This entry seeks a crystal with a volume per atom of 13.65 Å³, within 0.60 Å³, among 16 crystals that contain indium. Each candidate is calculated in turn with PBE+U, using VASP 6.6.1. The candidates and their known mean atomic masses are listed here.

| candidate | mean atomic mass (u) |
|---|---|
| EuInPt (Pnma) | 154.0 |
| Ba2CrInO5 (Ima2) | 57.9 |
| Mn3Cr2InO9 (P6_3cm) | 35.2 |
| EuIn2As2 (P6_3/mmc) | 106.3 |
| Ca3InNiO6 (R-3c) | 35.4 |
| GdLu4In4Pd2 (Pbam) | 139.0 |
| InCo8O13 (R-3) | 36.1 |
| Ca2MnInO5 (Ima2) | 36.7 |
| Ba3InCoO6 (R-3c) | 62.0 |
| InFeF6 (P4_2nm) | 35.6 |
| Eu4In12Pd (Im-3m) | 123.1 |
| Sr3InCoO6 (R-3c) | 48.4 |
| CsV2InO7 (P2/c) | 42.0 |
| Mn2Ga2In2O9 (Pbam) | 41.5 |
| EuAl3In (Imma) | 69.5 |
| Sr2MnIn3O8 (P2_1) | 50.2 |

For crystals that contain indium, earlier calculations indicate that the volume per atom is mostly larger where the mean atomic mass is higher. The selection of candidates follows this trend.

1. Mn2Ga2In2O9 is taken first. Its volume per atom is 12.13 Å³.
2. With the result below the target, Sr2MnIn3O8 follows, having a mean atomic mass of 50.2 u, which is higher. Its result is 15.36 Å³.
3. The straight line through the two most recent results meets the target at a mean atomic mass of about 45.6 u. Nearest of the rest is Sr3InCoO6, at 48.4 u, with a result of 13.76 Å³.

This crystal meets the target within the tolerance and is the one sought, found after three runs.